A screen of crystals that contain lanthanum by Young's modulus

Among 14 crystals that contain lanthanum, the question is which has a Young's modulus of 84.75 GPa, within 3.00 GPa. To answer it, candidates are calculated in turn with PBE+D3(BJ) in VASP.

Earlier calculations give the volume per atom for every candidate, as listed below.

| candidate | structure | volume per atom (Å³) |
|---|---|---|
| LaAlTe3 | P3m1 | 34.7 |
| LaGaTe3 | P3m1 | 34.5 |
| LaH2 | fluorite | 14.6 |
| La3In | Cu3Au type | 31.0 |
| LaYGeI2 | R3m | 34.0 |
| LaYI6 | R3 | 43.6 |
| LaYI2O2 | Imma | 24.6 |
| La2GeI2 | C2/m | 36.5 |
| LaIO | P4/nmm | 25.7 |
| La3Sn | Cu3Au type | 30.5 |
| LaBiTe2O | P4/nmm | 28.6 |
| LaAs | rock salt | 28.7 |
| LaScTe3 | P3m1 | 37.9 |
| La2Se3 | R-3m | 31.9 |

For crystals that contain lanthanum, previous results suggest a simple guide: where the volume per atom is larger, the Young's modulus is mostly lower. The candidates are picked with this in mind.

For LaAlTe3, the first candidate, the calculated Young's modulus is 35.80 GPa. The value is too low. A smaller volume per atom should help, so LaYI2O2 (24.6 Å³) is next. Its result is 56.43 GPa. That is too low, so the next candidate has a smaller volume per atom: LaH2, with 14.6 Å³. It gives 85.71 GPa. With this result the search is complete, and this is the crystal that was looked for.